### Pressure as a means to set the minimum optical phonon frequency of MoS2 (R3m)

Using VASP with PBE+D3(BJ), we search for the pressure that brings the minimum optical phonon frequency of MoS2 (R3m) to 289 cm⁻¹ within 1 cm⁻¹. The accessible settings are restricted to 0, 2, 4 and 6 GPa.

At 2 GPa, the result is 291 cm⁻¹. Too high, but the trend is not yet known. A second run at 6 GPa yields 300 cm⁻¹. The last step moved the wrong way. The next run, at 0 GPa, gives 286 cm⁻¹. No available setting reaches the target of 289 cm⁻¹ within tolerance. The results for the neighbours 0 GPa and 2 GPa lie on either side, with 2 GPa closest at 291 cm⁻¹. A straight line between them meets the target at about 1.2 GPa.